The question was at which biaxial strain in the (001) plane the strain normal to the plane of LuAlGa2O6 (Cm) would come to -0.817 %, with a tolerance of 0.200 %. Calculations with PBE in Quantum ESPRESSO were used to answer it. Runs were limited to -3, -1.5, +1.5 and +3 %, and the answer was sought among these settings only.

At -1.5 %, the first calculation gave 0.885 %. The value at that point was too high. Since a crystal that is stretched in a plane usually gets thinner across it, the next run used +3 %, which gave -1.499 %. A straight line through the last two runs reached the target at about +1.7 %. The nearest available setting was +1.5 %, which gave -0.795 %. This met the requirement, and no further runs were made.